Which of 12 crystals that contain indium has a volume per atom of 12.08 Å³, within 0.70 Å³? To find out, the volume per atom is calculated with PET-OMat-S in UPET for one candidate at a time.

For every candidate we already know the mean atomic mass, as given in the following table.

```
candidate   structure  mean atomic mass (u)
ScAl2In3N6       P31m                 43.95
AlIn4Sb2P3         Cm                 82.27
Sc3In2N5         R-3m                 43.45
Sc5In3N8         Pmm2                 42.58
Eu2InHg       Heusler                154.83
Al2InSb2As       Imm2                 81.20
InAu2As2P        P3m1                114.93
InCuAu2          Pmmm                143.08
GaIn3N4            Pm                 58.78
InAlN2           P2/m                 42.45
In2CS             R3m                 68.43
Sr4InBi          P4mm                112.38
```

To guide the choice, we rely on earlier results for crystals that contain indium: in these, a higher mean atomic mass is mostly found together with a larger volume per atom.

The search opens with InCuAu2, which gives 17.47 Å³. To bring the value down, the next candidate is InAu2As2P, with a lower mean atomic mass, namely 114.93 u. Its result is 25.21 Å³. With InAu2As2P the value moves away from the target, which shows that the mean atomic mass is not the only factor. We carry on with the search. Since the value is too high, we choose GaIn3N4, which has a lower mean atomic mass of 58.78 u. The calculation yields 14.93 Å³. From a straight line through the two latest results, the target should be near a mean atomic mass of 43.21 u. The nearest candidate left is Sc3In2N5, at 43.45 u, with a result of 12.12 Å³. This crystal therefore meets the target of 12.08 Å³ within the tolerance, and the search ends after four runs.